The task is to find, among 17 crystals of two elements, one with a minimum optical phonon frequency of 470.09 cm⁻¹ to within 20.00 cm⁻¹. Candidates are calculated one by one with rev-vdW-DF2 in VASP. For each candidate, the volume per atom has already been calculated. The values are as follows.

```json
[
  {"candidate": "Ta2C", "structure": "CdI2 type", "volume per atom (Å³)": 13.8},
  {"candidate": "VS2", "structure": "CdI2 type", "volume per atom (Å³)": 16.7},
  {"candidate": "WAs2", "structure": "I4/mmm", "volume per atom (Å³)": 18.3},
  {"candidate": "SiCl3", "structure": "C2/m", "volume per atom (Å³)": 28.4},
  {"candidate": "GeSe2", "structure": "CdI2 type", "volume per atom (Å³)": 23.0},
  {"candidate": "CoO2", "structure": "CdI2 type", "volume per atom (Å³)": 9.5},
  {"candidate": "AsI3", "structure": "R-3", "volume per atom (Å³)": 36.8},
  {"candidate": "Sb8Se9", "structure": "R-3m", "volume per atom (Å³)": 27.5},
  {"candidate": "HfSe2", "structure": "P6_3/mmc", "volume per atom (Å³)": 24.8},
  {"candidate": "NiBr2", "structure": "CdI2 type", "volume per atom (Å³)": 23.2},
  {"candidate": "Pd3Sn", "structure": "Cu3Au type", "volume per atom (Å³)": 16.1},
  {"candidate": "InS", "structure": "R-3m", "volume per atom (Å³)": 26.7},
  {"candidate": "InSe", "structure": "P-6m2", "volume per atom (Å³)": 29.9},
  {"candidate": "CoTe2", "structure": "CdI2 type", "volume per atom (Å³)": 22.4},
  {"candidate": "HfB2", "structure": "P6/mmm", "volume per atom (Å³)": 9.9},
  {"candidate": "NiPd3", "structure": "Cu3Au type", "volume per atom (Å³)": 14.0},
  {"candidate": "PbSe", "structure": "Cmcm", "volume per atom (Å³)": 28.7}
]
```

For crystals of two elements, earlier calculations indicate that the minimum optical phonon frequency is mostly lower where the volume per atom is larger. The selection of candidates follows this trend. Starting with HfB2, one obtains 441.53 cm⁻¹. The value lies below the target, so CoO2, whose volume per atom of 9.5 Å³ is smaller, is calculated next, giving 459.37 cm⁻¹. The result falls within the tolerance of the target, so this is the crystal being sought.